# Finding the right biaxial strain in the (0001) plane for a chosen volume per atom in Ni6Cu2AuSn3 (P-3m1)

We look for the biaxial strain in the (0001) plane that gives Ni6Cu2AuSn3 (P-3m1) a volume per atom of 13.709 Å³, within 0.020 Å³. Each run is a MACE-MPA-0 calculation in MACE. Runs were possible at a fixed set of settings only. These were -1, 0, +1 and +2 %.

The search begins at +2 %, with a result of 14.209 Å³. It is known that stretching a crystal usually gives it more volume. With the value too high, the search turns to 0 %. The result there is 13.859 Å³.

Draw a straight line through the last two points. It reaches the target near -0.9 %. At -1 %, the nearest option, the result is 13.710 Å³. That is within the tolerance, and the search ends.